# Screening of crystals of the CsCl type for a target transverse speed of sound

The search concerned 10 crystals of the CsCl type. A transverse speed of sound of 1.372 km/s, with a tolerance of 0.070 km/s, was to be found, and the candidates were calculated one at a time at the PET-OMat-S level with UPET.

The table below gives the mean nearest-neighbour distance of each candidate, as obtained in earlier calculations.

```json
[
  {"candidate": "CaAg", "mean nearest-neighbour distance (Å)": 3.222},
  {"candidate": "ScCd", "mean nearest-neighbour distance (Å)": 3.070},
  {"candidate": "MnMo", "mean nearest-neighbour distance (Å)": 2.588},
  {"candidate": "InCo", "mean nearest-neighbour distance (Å)": 2.706},
  {"candidate": "RuGe", "mean nearest-neighbour distance (Å)": 2.629},
  {"candidate": "AlCo", "mean nearest-neighbour distance (Å)": 2.469},
  {"candidate": "MnRh", "mean nearest-neighbour distance (Å)": 2.624},
  {"candidate": "ThBi", "mean nearest-neighbour distance (Å)": 3.416},
  {"candidate": "InPt", "mean nearest-neighbour distance (Å)": 2.874},
  {"candidate": "GaCo", "mean nearest-neighbour distance (Å)": 2.497}
]
```

For crystals of the CsCl type, it was found earlier that the transverse speed of sound is mostly lower where the mean nearest-neighbour distance is larger. This trend is used in selecting candidates.

1. The first candidate was ScCd, for which a transverse speed of sound of 2.354 km/s was obtained.
2. A result above the target was obtained, so ThBi was selected, having a larger mean nearest-neighbour distance of 3.416 Å. The calculation gave 1.343 km/s.

This crystal meets the tolerance and is recorded as the result of the search, which required two runs.